**Selection from crystals that contain indium on the basis of formation energy**

Which of 10 crystals that contain indium has a formation energy of -0.2406 eV/atom, within 0.0500 eV/atom? Candidates are calculated one by one, using r2SCAN in VASP 6.6.1.

Earlier calculations give the following values of volume per atom for the candidates.

| candidate | volume per atom (Å³) |
|---|---|
| Sc2InBN4 (P3m1) | 12.902 |
| Hf5InN6 (C2/m) | 11.697 |
| ZnIn2S4 (spinel) | 21.519 |
| AlGa2In3Te6 (Cm) | 27.974 |
| Al2In4Sb5As (P3m1) | 32.088 |
| In5As3P2 (C2) | 27.332 |
| Sc3Ga2In2AsN8 (Pm) | 13.752 |
| Sc2AlInN4 (P-4m2) | 13.678 |
| Ga3InSb4 (Pmm2) | 30.371 |
| VIn3O6 (R3) | 12.124 |

Past results for crystals that contain indium suggest that a larger volume per atom mostly means a higher formation energy, and this is used to guide the search. First candidate: AlGa2In3Te6, giving a formation energy of -0.3097 eV/atom. The value falls short of the target. We therefore moved to Ga3InSb4, whose volume per atom is larger at 30.371 Å³, and obtained -0.2213 eV/atom. That identifies the crystal sought. The search is complete after two runs.